Finding the strain along [010] under uniaxial stress that gives SiGe3N4O2 (P1) a chosen uniaxial stress

Using PBE in VASP, I searched for the strain along [010] under uniaxial stress at which SiGe3N4O2 (P1) has a uniaxial stress of −2.40 GPa, with a tolerance of 0.20 GPa. The calculations were limited to the settings -1.6, -0.8, +0.8 and +1.6 %. Any answer therefore refers to one of these values rather than to a point in between.

I started at +1.6 %, which gives 2.45 GPa. It is known that more stretching needs more tensile stress. As the result up to this point was too high, this pointed towards −0.8 %, which gave −1.21 GPa.

A straight line through the last two runs reaches the target at about −1.58 %. The nearest available setting is −1.6 %, which gives −2.50 GPa. This is close enough to −2.40 GPa to meet the tolerance, and so the search ended.